Al2AsP (P3m1): adjusting biaxial strain in the (0001) plane to reach a target electronic permittivity

The aim is to find the biaxial strain in the (0001) plane at which Al2AsP (P3m1) has an electronic permittivity of 7.825, to within 0.004. The runs use r2SCAN in the unnamed code. The settings available for the runs are -0.75, 0, +0.75 and +1.5 %, and no others.

The search opens with a run at 0 %, which gives 7.759. Since the value is too low and one run cannot tell the direction, we also run at +0.75 %. The result is 7.788. Following a straight line through the two latest results, the target should lie near +1.71 %. The run at +1.5 %, the nearest setting, gives 7.825. This is within the tolerance, so the search ends here.